A volume per atom of 11.51 Å³, within 0.02 Å³, was sought for Zr3GeO8 (I-42m) by varying the biaxial strain in the (001) plane. All runs were performed with rigid-ion Morse in LAMMPS. No settings other than 0, +0.8, +1.6 and +2.4 % can be used in the calculations.

A first run was made at 0 % and gave 11.08 Å³. The result up to this point was too low. This, together with the fact that stretching a crystal usually gives it more volume, led to +0.8 % being calculated next, and 11.22 Å³ was obtained. According to a straight line through the two latest results, the target lies at about +2.46 %. At +2.4 %, the nearest possible setting, 11.51 Å³ was obtained. This result is within the tolerance, so the search was concluded.